The thickness of a film with (11-20) faces at which the minimum direct gap of AlH3 (R-3c) reaches 2.29 eV, within 0.05 eV, is sought by calculations with AM05 in SIESTA. Relaxation of the structures had been carried out beforehand with PBE. Calculations are available for 4.5, 6.7, 9 and 11.2 Å only.

The first calculation, at 11.2 Å, results in 1.84 eV.

The first run was made at the extreme setting and gave a value that is too low, so only settings on one side remain. The next run, at 6.7 Å, gives 2.31 eV.

The target is thus met within the tolerance after two runs.